## Longitudinal speed of sound among crystals of four elements

Our aim was to find a candidate among 10 crystals of four elements with a longitudinal speed of sound within 0.2 km/s of 3.1 km/s. The calculations were done one crystal at a time in CP2K with PBE. The table below lists the mean nearest-neighbour distance of each candidate, taken from earlier calculations.

| candidate | mean nearest-neighbour distance (Å) |
|---|---|
| ZnGaInTe4 (I-4) | 2.715 |
| LuGaIn2O6 (P-6m2) | 2.097 |
| Al4SbAs2P (I-42m) | 2.459 |
| ZrSiCN (P4/mmm) | 2.174 |
| Ca6SnPbO2 (Fm-3m) | 2.648 |
| Ga2InSbP2 (Imm2) | 2.478 |
| Al3In2SbAs4 (Cm) | 2.540 |
| ZrSnPb2O6 (P4/mmm) | 2.247 |
| NbCrCN (P3m1) | 2.104 |
| Al6SbAs3P2 (P31m) | 2.451 |

To pick candidates, we used a trend from earlier results for crystals of four elements. There, a larger mean nearest-neighbour distance mostly comes with a lower longitudinal speed of sound. The first candidate is ZrSiCN, and its longitudinal speed of sound comes out as 8.7 km/s. Since this is too high, the next candidate should have a larger mean nearest-neighbour distance. We chose ZnGaInTe4 (2.715 Å) and got 3.0 km/s. This crystal fits the target of 3.1 km/s, and the search ends after two runs.